Among 15 crystals of space group Cm that contain carbon, the search looks for one with a bulk modulus of 75 GPa (within 9 GPa). Each candidate is calculated separately with SevenNet-l3i5 in SevenNet 0.13.0. Listed below is the formation energy for each candidate, known from calculations carried out earlier.

| candidate | formation energy (eV/atom) |
|---|---|
| TaNb2P2C | −0.638 |
| Si5Ge2SnC4 | 0.279 |
| Si3GeC2 | 0.126 |
| NbW2C3 | −0.162 |
| TaNb2CO2 | −1.101 |
| TiTa2NbC4 | −0.717 |
| TiTa2CN2 | −0.897 |
| Hf3Nb4C3N4 | −1.097 |
| ZrTa2CN2 | −0.897 |
| GePb2C | 0.940 |
| Hf7TiC5 | −0.806 |
| Ge9Sn2C | 0.203 |
| NbW4MoC6 | −0.188 |
| TaNb2CN2 | −0.783 |
| GeSn2C | 0.552 |

Among crystals of space group Cm that contain carbon, earlier results suggest that the bulk modulus mostly falls as the formation energy rises. The search uses this to choose the next candidate.

1. The search starts with TiTa2CN2, whose bulk modulus turns out to be 228 GPa.
2. That is above the target. The next candidate therefore has a higher formation energy: Si3GeC2, at 0.126 eV/atom, which gives 113 GPa.
3. By a linear estimate from the last two results, the target corresponds to a formation energy near 0.464 eV/atom. The closest remaining candidate is GeSn2C (0.552 eV/atom), which yields 71 GPa.

This crystal meets the target of 75 GPa, which ends the search.